The question is which of 12 crystals that contain vanadium reaches a density of states near the Fermi level of 0.29 states/eV per atom, to within 0.05 states/eV per atom. Each candidate is calculated separately with PBEsol, using SIESTA. The following table gives the volume per atom of the candidates, taken from earlier calculations.

| candidate | volume per atom (Å³) |
|---|---|
| VRu (Imma) | 13.2 |
| VSiC2 (P6_3mc) | 11.0 |
| TaVC (P-3m1) | 12.2 |
| VNi2PtSi4 (Pm) | 13.6 |
| VMnAsP (P3m1) | 13.7 |
| ZrV2Si2 (I4/mmm) | 15.0 |
| NbV2Al (Ama2) | 14.8 |
| VAlSe2O2 (Cmmm) | 14.4 |
| V2GaN (P6_3/mmc) | 11.5 |
| ZrV2 (cubic Laves) | 16.1 |
| MgVO3 (cubic perovskite) | 10.3 |
| VGeSnC (Pmm2) | 18.6 |

Among crystals that contain vanadium, a larger volume per atom mostly goes with a higher density of states near the Fermi level, as earlier results show. We use this to choose among the candidates.

The first candidate is VSiC2. Its density of states near the Fermi level comes out as 0.47 states/eV per atom. This is too high, so the next candidate should have a smaller volume per atom. We take MgVO3, whose volume per atom is 10.3 Å³. It gives 0.30 states/eV per atom. The value is within the tolerance. This crystal is therefore the one sought, and the search ends after two runs.